A Drude plasma energy of 6.102 eV, within 0.100 eV, is the target for a search among 12 crystals of four elements. The calculations use PBEsol in Quantum ESPRESSO, one candidate after another. Each candidate's Fermi velocity, as found in earlier calculations, appears in the table below.

| candidate | mean Fermi velocity (×10⁵ m/s) |
|---|---|
| HfSiCN (R3m) | 6.591 |
| TaNbCN (R3m) | 7.871 |
| ZrHfCN (R3m) | 8.512 |
| TiTaCN (R3m) | 6.842 |
| AlWAsC (P3m1) | 6.550 |
| RhIrWMo (Pmmm) | 7.069 |
| CuPtIrRu (P3m1) | 4.139 |
| TaAlNiCu (P4mm) | 4.533 |
| TiTaAlRu (P4mm) | 2.533 |
| HfTaCN (P4/mmm) | 9.094 |
| AlCuIrRu (P3m1) | 3.766 |
| AlCuIrRu (P4mm) | 2.754 |

Earlier results for crystals of four elements show that those with a higher Fermi velocity mostly have a higher Drude plasma energy. This guides the choice among the candidates.

The calculation for HfTaCN comes first and yields 8.022 eV.

This is too high, so the next candidate has a lower Fermi velocity: TaAlNiCu, at 4.533 ×10⁵ m/s. It gives 6.114 eV.

The result lies within the tolerance, so this crystal is the one sought. The search took two runs.